**Determination of the pressure at which CsCl (CsCl type) attains a target density**

The pressure at which the density of CsCl (CsCl type) reaches 4.21 g/cm³, within 0.04 g/cm³, was sought by calculations at the r2SCAN level with GPAW. The accessible settings are restricted to 0, 1.5, 3, 4.5 and 6 GPa, and no runs are possible at any other value.

Initially, 0 GPa was used, and 3.96 g/cm³ was obtained. So far the result is too low. It is known that pressure raises the density. Accordingly, 3 GPa is chosen as the next setting, and 4.45 g/cm³ is obtained. According to a straight line through the last two runs, the target lies at about 1.5 GPa. The closest setting available, 1.5 GPa, gave 4.24 g/cm³. The tolerance is met, and the search is concluded with three runs in total.